This search finds the biaxial strain in the (001) plane that gives AlPTe2S2 (C2) a volume per atom of 28.490 Å³, within 0.050 Å³. Each run is a PBE+D3(BJ) calculation in CP2K 2026.2. The accessible settings are limited to -1.5, 0, +1.5 and +3 %.

At 0 %, the first run yields 28.853 Å³. The current value is too high, and stretching a crystal usually gives it more volume. This points to -1.5 % as the next setting. It gives 28.458 Å³. This matches the target within the tolerance. The search ends here, after two runs. Exactly 28.490 Å³ would follow at about -1.38 %, by interpolation between the runs.